This section determines, by calculation with PBEsol in the unnamed plane-wave code, the strain along [1-100] under uniaxial stress that gives MoN (P6_3/mmc) a volume per atom of 9.895 Å³ to within 0.006 Å³. At settings other than 0, +0.8, +1.6 and +2.4 %, no runs could be done.

The calculation at 0 % serves as a starting point and gives 9.810 Å³.

It is known that stretching a crystal usually gives it more volume. With the current value too low, the search therefore moves to +1.6 %, where the result is 9.894 Å³.

The deviation from the target is now within the tolerance, and the search is concluded.